# Which of the crystals that contain cadmium has the bulk modulus we need

The question was which of 17 crystals that contain cadmium has a bulk modulus of 34.56 GPa, to within 3.00 GPa. I calculated the bulk modulus for one candidate at a time with PBE in the unnamed plane-wave code.

Here are the formation energies of the candidates, as known from previous calculations:

| candidate | formation energy (eV/atom) |
|---|---|
| ZnCd3Te2Se2 (P3m1) | -0.508 |
| Al2CdS4 (spinel) | -0.973 |
| ZnCd4S5 (Imm2) | -0.682 |
| Mg2ZnCdSe4 (Pm) | -0.952 |
| BeCdSn2P4 (I-4) | -0.159 |
| Li2CdPt (F-43m) | -0.462 |
| CdHgTeSe (R3m) | -0.362 |
| BaSrCd4Sb4 (P2/m) | -0.537 |
| ZnCdGeO4 (Pmma) | -1.337 |
| CdHg5S6 (Pm) | -0.235 |
| Zn2CdHgS4 (P3m1) | -0.577 |
| Na2CdSi (F-43m) | 0.035 |
| CdPbSe2 (R-3m) | -0.523 |
| YCd4BiO4 (P4/mmm) | -1.166 |
| MgZn2Cd3O6 (P3m1) | -1.365 |
| Zn3CdTe2SeS (Cm) | -0.550 |
| Cd2Hg2SeS3 (P3m1) | -0.395 |

Among crystals that contain cadmium, a higher formation energy usually goes with a lower bulk modulus, at least in earlier results. That steered which candidates I picked.

The first candidate was YCd4BiO4, with a bulk modulus of 68.68 GPa. That is too high, so the next candidate had a higher formation energy: Zn2CdHgS4, at -0.577 eV/atom. It gave 58.10 GPa. With the result too high, I turned to BeCdSn2P4, which has a higher formation energy (-0.159 eV/atom), and obtained 64.88 GPa. The value for BeCdSn2P4 moved away from the target rather than towards it, a sign that the formation energy alone doesn't decide things. Since the result is above the target, I picked Na2CdSi, whose formation energy is higher, at 0.035 eV/atom. It came out at 32.75 GPa. This crystal fits the target, so no further candidates needed checking.